Exercise: at which strain along [110] under uniaxial stress does the transverse strain of SrCaRu2O6 (I-42m) reach 0.34 %, within 0.07 %? We answer this with calculations using PET-OMat-S in UPET. A calculation is possible at -3, -1.5, +1.5 and +3 %, but at no other setting.

Start with −3 %. The calculation returns 0.72 %. We have a value that is too high. It is known that a crystal that is stretched in one direction usually shrinks across it. This points to −1.5 % as the next setting. That run gives 0.33 %. The target of 0.34 % is reached within the tolerance. The search ends after two runs.